**Screening films that contain silicon for a desired ionisation energy**

This section searches 9 films that contain silicon for one whose ionisation energy equals 6.3 eV, allowing a deviation of 0.1 eV. Each candidate is calculated separately in CP2K with rev-vdW-DF2. The calculations were performed on crystal structures that had first been relaxed with PBEsol.

Values of the band gap, obtained in earlier calculations, are available for all candidates and are given below.

```
candidate,crystal structure,film,band gap (eV)
Si3N4(0001),P6_3/m,5.8 Å,2.29
SiC(10-10),wurtzite,"10.7 Å, H-capped",2.87
SiGe3Sn2(11-20),P3m1,"6.3 Å, H-capped",1.23
Y2Si2O7(010),P2_1/c,10.8 Å,4.08
SiGe(100),Iba2,"6.8 Å, H-capped",0.61
SiGe3(10-10),P6_3mc,"13.7 Å, H-capped",0.62
MgSiN2(110),I-42d,4.9 Å,1.92
HfNiSi(110),half-Heusler,4.0 Å,0.21
SiO2(001),P4_12_12,5.3 Å,3.64
```

Among films that contain silicon, a larger band gap has generally been found to accompany a higher ionisation energy in earlier results. The selection of candidates is guided accordingly. As the first candidate, SiGe3Sn2(11-20) is calculated, yielding an ionisation energy of 4.8 eV. The result is below the target, which points to a crystal with a larger band gap. For Si3N4(0001), with a band gap of 2.29 eV, the value obtained is 6.4 eV. The deviation from the target lies within the tolerance. This crystal is accordingly the one sought, found after two runs.